We searched for the biaxial strain in its plane that brings the electron affinity of WMoSe4 (single layer) to 4.2 eV within 0.1 eV, using PBE in GPAW 26.7.0. Relaxation of the structures was done earlier with r2SCAN. We can run at 0, +1, +2 and +3 % and at no other setting.

The run at 0 % comes first and gives 3.8 eV. With the first run at an extreme setting and its value too low, the search can only continue to one side. +1 % gives 3.9 eV. The last step went the right way but not far enough, so the next run is at +2 %. It gives 4.0 eV. Still short of the target after the last step, we go further to +3 %, which yields 4.2 eV. That is within tolerance, so no further run is needed. The search took four runs.